### Matching a set estimated Vickers hardness among crystals that contain gallium

This search goes through 11 crystals that contain gallium, one at a time, until one shows an estimated Vickers hardness of 14.17 GPa within 0.20 GPa. Method: MACE-MPA-0 in MACE.

Known bulk modulus of the candidates, taken from earlier calculations:

| candidate | bulk modulus (GPa) |
|---|---|
| Al3Ga3In2N8 (P-4) | 171.2 |
| Al2Ga4As3P3 (P1) | 80.8 |
| Al5GaP3N3 (P3m1) | 116.7 |
| GaIn2B2Sb5 (Imm2) | 54.0 |
| Al2GaSb2As (Cm) | 54.5 |
| Al3GaInAs2P3 (Pm) | 82.2 |
| AlGaIn2P4 (P-42m) | 80.9 |
| Ga2B2Sb3As (Pm) | 69.7 |
| GaIn5As6 (Cm) | 53.0 |
| Ga8Sb3As3P2 (P3m1) | 57.3 |
| Al2Ga5InAs8 (Cm) | 65.5 |

Among crystals that contain gallium, a higher bulk modulus has mostly gone with a higher estimated Vickers hardness in earlier results, so that guides which candidate to try.

The search begins with Al3GaInAs2P3, whose estimated Vickers hardness is 5.63 GPa.

Since the value is too low, Al3Ga3In2N8 is tried next for its higher bulk modulus of 171.2 GPa. It gives 14.03 GPa.

The search ends here, with this crystal as the answer.